Among 10 crystals of space group R-3, we look for one with a refractive index of 1.88, within 0.02. Each candidate is calculated in turn with PBEsol in the unnamed plane-wave code.

Previous calculations supply the following values of minimum direct gap:

| candidate | minimum direct gap (eV) |
|---|---|
| LiBiO3 | 1.47 |
| MgGeO3 | 4.07 |
| KTaO3 | 4.70 |
| MgHfSe3 | 1.69 |
| LiSbO3 | 3.21 |
| Ba2ScBiO6 | 1.94 |
| CaTiO3 | 3.73 |
| CdSiO3 | 2.61 |
| NbGaF6 | 3.25 |
| Al3InO6 | 3.87 |

Earlier results for crystals of space group R-3 show that those with a larger minimum direct gap mostly have a lower refractive index. This guides the choice among the candidates.

For MgHfSe3, calculated first, the result is 3.14. The result is above the target. We turn to KTaO3, whose minimum direct gap is larger at 4.70 eV, and obtain 1.89. That settles the search: this crystal is the one wanted.